The aim is to find the pressure at which the volume per atom of SiGe2 (C2/m) reaches 20.06 Å³, within 0.08 Å³. This is determined from Tersoff calculations in LAMMPS. Results can be obtained for 0, 2, 4 and 8 GPa, and for no setting in between or beyond.

A first run at 0 GPa yields 21.71 Å³. The value so far is too high. Since pressure lowers the volume per atom, the next setting is 4 GPa, which gives 20.78 Å³. The linear estimate from the last two runs is about 7.1 GPa. The closest setting that can be run is 8 GPa, and it gives 20.02 Å³. This run is within the tolerance. No further settings are tried.